**Screening crystals that contain hafnium by volume per atom**

Calculations with PET-OMat-S in UPET 0.3.1 are used, one candidate at a time, to find which of 15 crystals that contain hafnium reaches a volume per atom of 17.06 Å³, allowing 0.50 Å³.

For each candidate, the table gives the mean atomic mass, which is known in advance.

```
candidate            mean atomic mass (u)
Hf2Cr3N5 (I4/mmm)                    58.3
HfSiSe (P4/nmm)                      95.2
Hf4TlSn2 (Cmmm)                     165.1
Zr2HfN3 (P2_1/m)                     67.2
HfTi2VN4 (P2/m)                      47.6
HfTiO4 (R-3m)                        48.4
Zr2HfN3 (P6_3/mmc)                   67.2
HfTi2Nb3C6 (C2/m)                    52.1
ZrHfSiGeO8 (I-4m2)                   41.5
HfSe2 (I-42d)                       112.1
Hf2Ti3N5 (R-3m)                      57.1
HfAl2 (cubic Laves)                  77.5
CaMgHfGe2 (Cmmm)                     77.6
Zr3Hf2Ti3Si8 (Pmm2)                  62.4
ZrHf2CN2 (P3m1)                      81.4
```

The choice is guided by earlier results for crystals that contain hafnium, in which the mean atomic mass and the volume per atom mostly rise together. The calculation for CaMgHfGe2, the first candidate, yields a volume per atom of 20.92 Å³. The value is too high, which points to a lower mean atomic mass. The next choice, Hf2Cr3N5 at 58.3 u, yields 10.28 Å³. As the result is too low, the search moves to a higher mean atomic mass and takes Zr2HfN3 (P2_1/m) (67.2 u), which comes out at 11.98 Å³. To bring the result up, a crystal with a higher mean atomic mass is needed, and HfAl2, with a mean atomic mass of 77.5 u, gives 17.33 Å³. The value is close enough to the target of 17.06 Å³, so the search ends with this crystal.